Question: at which thickness of a film with (11-20) faces does the work function of Zr2S (CdI2 type) reach 3.682 eV, within 0.020 eV? Calculations with r2SCAN+SOC in the unnamed plane-wave code answer it. The accessible settings are limited to 3.5, 7, 10.6 and 14.1 Å.

The first run, at 7 Å, gives 3.313 eV. This is too low, and one run does not show which way to go. A second run at 14.1 Å gives 3.268 eV. That step went the wrong way. At 3.5 Å, on the other side, the result is 3.672 eV. With 3.672 eV, the setting 3.5 Å meets the target of 3.682 eV.